Which of the crystals of four elements has the required formation energy?

We are given 11 crystals of four elements and wish to find one whose formation energy lies within 0.10 eV/atom of -1.30 eV/atom. The formation energy is computed for a single candidate at a time, with r2SCAN in the unnamed plane-wave code. From earlier calculations, the mean nearest-neighbour distance of each candidate is already known, as listed below.

```
candidate	mean nearest-neighbour distance (Å)
LaLuTi2O6 (I-42m)	2.0732
TaNbTe5Se3 (P1)	2.7636
AlInSbN (P3m1)	2.1570
Zr2TiSiO8 (Cmm2)	1.8939
AlGa2AsN2 (P3m1)	2.0048
ZrVWC2 (R3m)	2.1349
CaHfAl2O6 (P4/mmm)	1.9621
Ga3InSbP3 (R3m)	2.4460
Rb4Cd2CS2 (P4/mmm)	2.9641
Sc3GaInN5 (Imm2)	2.1943
MgSc2HfO6 (P-3m1)	2.0276
```

In earlier results for crystals of four elements, those with a larger mean nearest-neighbour distance have mostly had a higher formation energy, so we choose candidates with this in mind.

The search opens with Ga3InSbP3, which gives -0.34 eV/atom.

Too high, so a smaller mean nearest-neighbour distance is wanted. We take Sc3GaInN5 (2.1943 Å), which yields -1.29 eV/atom.

With this result we have found the crystal sought, and the search ends.